Goal: a formation energy of −1.576 eV/atom for CsPbCl3 (cubic perovskite), within 0.030 eV/atom, by adjusting the share of Cl replaced by I. All runs use PBE+D3(BJ) in VASP. Calculations can be run at 0, 33.3, 66.7 and 100 %, but not at values in between or beyond these.

At 100 %, the first calculation yields −1.259 eV/atom. Because the first run, at the end of the range, gave a value that was too high, I could only move in one direction. I chose 66.7 % and obtained −1.382 eV/atom. The straight line through the last two results crosses the target at about 14 %. At the nearest setting, 0 %, I get −1.647 eV/atom. A straight line through the last two runs reaches the target at about 18 %. The nearest available setting is 33.3 %, which gives −1.503 eV/atom. Neither 0 % nor 33.3 % is close enough, although the target of −1.576 eV/atom lies between their results and no setting sits between them. The better of the two is 0 % at −1.647 eV/atom. Drawing a straight line between the two results, I estimate about 16 %.